Which crystal fits? A target refractive index among crystals that contain germanium

The task is to find a crystal among 15 crystals that contain germanium whose refractive index is 2.373. A deviation of 0.050 is allowed. We calculate one candidate after another with PBEsol in the unnamed plane-wave code.

Earlier calculations give the band gap of every candidate. These values are listed below.

| candidate | band gap (eV) |
|---|---|
| Cs4TiGeCl12 (R-3m) | 2.269 |
| GeO2 (P1) | 3.617 |
| Sr4GeSnO8 (C2/m) | 2.829 |
| Li4Cd2GeSnS8 (Pm) | 2.067 |
| GeO2 (Pbcn) | 1.897 |
| Mg2GeSnN4 (Pc) | 1.779 |
| Sc2Ge2O7 (C2/m) | 4.311 |
| TiGeN2O (Cc) | 2.594 |
| GeSe2 (I-42d) | 1.345 |
| ZnGeO3 (R3c) | 1.665 |
| Si3Ge3N8 (P-6) | 3.155 |
| ThGeO4 (I4_1/amd) | 3.899 |
| SrAl2Ge2O8 (P-3) | 3.788 |
| Sr2HfGeO6 (Fm-3m) | 4.565 |
| Mg2GeSnP4 (I-4) | 1.483 |

Among crystals that contain germanium, a larger band gap mostly goes with a lower refractive index. This is known from earlier results. It guides the choice of candidates.

We start with ThGeO4. The result is 2.011.

This is too low. So we pick a crystal with a smaller band gap: Sr4GeSnO8, with 2.829 eV. It gives 2.014.

The result is below the target. The next candidate should have a smaller band gap. We take GeO2 (Pbcn), whose band gap is 1.897 eV. It gives 2.142.

Too low. We move to a smaller band gap and choose Mg2GeSnP4 (1.483 eV). The result is 3.102.

A linear estimate from the last two results points to a band gap near 1.797 eV. The closest remaining candidate is Mg2GeSnN4 (1.779 eV). The result is 2.364.

The target of 2.373 is met by Mg2GeSnN4, with 2.364. In total we made five runs.